We ask at which pressure the band gap of GaCuO2 (R-3m) reaches 1.01 eV, within 0.01 eV, and answer this with PBEsol calculations in FLEUR. Before the calculations reported here, each structure was relaxed with r2SCAN. Runs are available at 0, 2.5, 5, 7.5 and 10 GPa and at no other settings.

Beginning at 0 GPa, we find 0.95 eV. Because the first run was already at a limit of the range and came out too low, the remaining choices all fall on one side. 2.5 GPa was next in line and produced 1.01 eV. This meets the target of 1.01 eV within the tolerance, which concludes the search.